**Biaxial strain in the (001) plane as a means of setting the strain normal to the plane of LiHf2BiO6 (C2/m)**

This page records a search for the biaxial strain in the (001) plane that brings the strain normal to the plane of LiHf2BiO6 (C2/m) to 1.4 % (tolerance 0.2 %), using PBE as implemented in VASP. Results can be obtained at -1.6, -0.8, +0.8 and +1.6 %, but not at intermediate or further settings.

The search begins at −0.8 %, where the result is 0.7 %.

So far the value is too low. It is known that a crystal that is stretched in a plane usually gets thinner across it. The search therefore continues with −1.6 %, and the result is 1.5 %. The result is within the tolerance, so no further runs are needed. The search required two runs in total.